Exercise: at which strain along [1-100] under uniaxial stress does the volume per atom of WMoTeSe3 (P3m1) reach 20.39 Å³, within 0.01 Å³? Calculations with LDA in GPAW answer this. We may compute the crystal at -2.25, -1.5, -0.75 and 0 % and at no other setting.

Run 1, at -2.25 %, gives 20.12 Å³.

With the value too low and given that stretching a crystal usually gives it more volume, the search moves to -0.75 %. Result: 20.31 Å³.

A linear estimate gives about -0.12 %. The nearest setting that can be run is 0 %. It gives 20.40 Å³.

This meets the target: at 0 % the value is 20.40 Å³, after three runs.